**A search among films with (100) faces for a wanted ionisation energy**

The question is this. Which of 9 films with (100) faces has an ionisation energy of 5.64 eV, within 0.08 eV? The ionisation energy is calculated for one candidate at a time, with r2SCAN in VASP. The geometries were not relaxed with the same method. They had been relaxed with PBEsol in advance.

We begin with known results. Earlier calculations provide the band gap of each candidate, as listed below.

\begin{tabular}{lrrr}
\hline
candidate & crystal structure & film & band gap (eV) \\
\hline
YAgTe2(100) & P-42\_1m & 6.9 Å & 1.66 \\
MgZnHg3Te5(100) & Imm2 & 4.5 Å & 1.80 \\
Pb2SeS(100) & P4/nmm & 6.4 Å & 0.68 \\
SiGeSn(100) & Imm2 & 6.2 Å, H-capped & 1.46 \\
Hf3SiO8(100) & Cmmm & 9.9 Å & 2.29 \\
Al3As2P(100) & I-4m2 & 9.9 Å & 1.09 \\
HfO2(100) & P4\_2/nmc & 5.3 Å & 3.01 \\
NbGaO4(100) & C2/m & 11.9 Å & 3.71 \\
Al2In3P5(100) & I-4m2 & 8.1 Å & 1.49 \\
\hline
\end{tabular}

Earlier results for films with (100) faces show a pattern. Those with a larger band gap mostly have a higher ionisation energy. This guides the choice of candidates. We begin with NbGaO4(100). The result is 8.03 eV. The value is too high. A smaller band gap is called for, so YAgTe2(100) comes next (1.66 eV). The result is 5.61 eV. This is the crystal we were looking for.